An effective hole mass of 1.33 mₑ, within 0.04 mₑ, is the target for a search among 12 crystals of three elements. Each candidate is calculated in turn with r2SCAN in the unnamed plane-wave code. All structures had previously been relaxed using PBE+D3(BJ). Values of minimum direct gap from earlier calculations are available for all candidates. They are given below.

| candidate | structure | minimum direct gap (eV) |
|---|---|---|
| WSeS | P-6m2 | 1.64 |
| TaSbF8 | P2/m | 2.88 |
| WMoTe4 | Cm | 1.07 |
| Al2SeS | P-6m2 | 2.71 |
| Mo3Se2S4 | Cm | 1.23 |
| Hf2Se3S | C2/m | 0.70 |
| AlB3P4 | P-6m2 | 0.77 |
| In2SeS | P-3m1 | 0.98 |
| Sb2Br3Cl3 | Pm | 3.19 |
| LiBiO2 | P4mm | 1.97 |
| AlB3As4 | P-6m2 | 0.68 |
| CdSnO2 | P4mm | 1.32 |

The choice is guided by earlier results for crystals of three elements, in which a larger minimum direct gap mostly came with a larger effective hole mass.

The first candidate is Hf2Se3S, with a calculated effective hole mass of 0.34 mₑ.

As the last value lies below the target, TaSbF8, with a larger minimum direct gap of 2.88 eV, follows. It yields 1.35 mₑ.

This result is close enough to 1.33 mₑ, and the crystal is taken as the one sought. In total, two runs were made.